A worked example: setting the volume per atom of NbPI (P-6m2) through the biaxial strain in the (0001) plane

Our question concerns NbPI (P-6m2): for which biaxial strain in the (0001) plane is its volume per atom equal to 21.716 Å³, within a tolerance of 0.020 Å³? We answer it by calculation, using GPAW 26.7.0 with PBE+D3(BJ). In the present case, a calculation can be run at 0, +0.5, +1 and +1.5 % only.

Our starting point is 0 %, which gives 21.444 Å³.

The value so far is too low. We know that stretching a crystal usually gives it more volume, so the next setting to try is +0.5 %. It gives 21.584 Å³.

A linear estimate from the last two runs places the target near +0.97 %. The closest setting we can use is +1 %, and there the result is 21.719 Å³.

With this result the target is met within the tolerance. In total the search required three runs.

The table below lists all the runs described above, in the order in which they were carried out.

```
strain (%)  volume per atom (Å³)
0                         21.444
0.5                       21.584
1                         21.719
```